Finding the share of Se replaced by S at which RbBSe3 (P2_1/c) reaches a target volume per atom

To find the share of Se replaced by S that brings the volume per atom of RbBSe3 (P2_1/c) to 27.755 Å³ (tolerance 0.200 Å³), we ran a series of r2SCAN calculations in VASP. Within this study, runs can be made at 0, 25, 58.3, 83.3 and 100 % and at no other setting.

We started at 100 %, which gives 23.873 Å³. 83.3 % was tried next, because the first run, made at the end of the range of settings, gave a value that was too low and left candidates on one side only. It gave 24.465 Å³. Because the previous step did not go far enough, the next run was at 25 %. It gives 26.760 Å³. Moving further in the same direction, to 0 %, yields 27.711 Å³. Since this result is within the tolerance, no further runs were needed. In total, the search took four runs.

Below, each run discussed in this section is listed in the sequence in which it was made.

| share replaced (%) | volume per atom (Å³) |
|---|---|
| 100 | 23.873 |
| 83.3 | 24.465 |
| 25 | 26.760 |
| 0 | 27.711 |